Our target is a minimum direct gap of 2.754 eV for Si (diamond), with a tolerance of 0.020 eV. The setting we vary is the thickness of a hydrogen-capped film with (111) faces, and each run uses HSE06@PBE in GPAW. The crystal structures were relaxed beforehand with PBEsol, a different method from the one used for these values. The workflow can run calculations only at 6.3, 9.4, 12.5 and 15.7 Å.

Our first setting is 12.5 Å. The result is 2.451 eV.

The result lies below the target. A second run at 6.3 Å is needed to find the direction, and it gives 2.766 eV.

This meets the target within the tolerance, and the search is complete after two runs.